### Finding the shear strain between [1-100] and [0001] that gives TaB2 (P6/mmm) the maximum zone-centre phonon frequency without LO shift we want

Suppose we want the maximum zone-centre phonon frequency without LO shift of TaB2 (P6/mmm) to be 815.51 cm⁻¹, give or take 0.50 cm⁻¹. What shear strain between [1-100] and [0001] is needed? Calculations with PBEsol, using the unnamed code, will tell us. You cannot pick any setting you like, though. A run can be carried out at 0, +1.8, +3.6 and +5.4 % only.

Starting at 0 %, we obtain 812.52 cm⁻¹. Our first run sat at one end of the range of settings, and the value it gave was too low. The only way forward is towards the other end, so we try +1.8 % next and obtain 812.64 cm⁻¹. That step was in the right direction but fell short, so we continue to +5.4 %, which gives 823.36 cm⁻¹. Using a linear estimate based on the last two runs, the target should lie at about +2.8 %. We try +3.6 %, the nearest available setting, which gives 815.55 cm⁻¹. The result is close enough to the target value of 815.51 cm⁻¹, so no further runs are needed.

To sum up, the following table gathers the runs described so far, listed in the order in which they were done.

| strain (%) | max. phonon at Γ, no LO shift (cm⁻¹) |
|---|---|
| 0 | 812.52 |
| 1.8 | 812.64 |
| 5.4 | 823.36 |
| 3.6 | 815.55 |